Question: at which strain along [11-20] under uniaxial stress does the uniaxial stress of SiC (P6_3mc) reach -6.46 GPa, within 0.70 GPa? I answer it with Tersoff calculations in LAMMPS. I can only run the calculations at -1.5, -0.75, +0.75 and +1.5 %.

I start at -0.75 %, which gives -3.38 GPa. More stretching needs more tensile stress. With the current value too high, that points me to -1.5 %, and the run there gives -6.79 GPa. This is close enough to -6.46 GPa, and the search ends. Interpolating between runs places exactly -6.46 GPa near -1.427 %.